**Finding the strain along [001] under uniaxial stress that gives AlFeNi2 (P4/mmm) a chosen Fermi velocity**

This example asks at which strain along [001] under uniaxial stress the Fermi velocity of AlFeNi2 (P4/mmm) equals 3.26 ×10⁵ m/s, to within 0.01 ×10⁵ m/s. We answer it by calculations in GPAW 26.7.0 with PBE. Calculations are available only at the following settings: -1.5, 0, +1.5 and +3 %.

At 0 %, the first calculation gives 3.18 ×10⁵ m/s. The result is too low, but one run says nothing about the direction. A second run at +1.5 % gives 3.21 ×10⁵ m/s. From a straight line through the two most recent results, the target lies at about +4.0 %. So the next run is at +3 %, the nearest available setting. It gives 3.26 ×10⁵ m/s. This lies close enough to the target, and we stop here.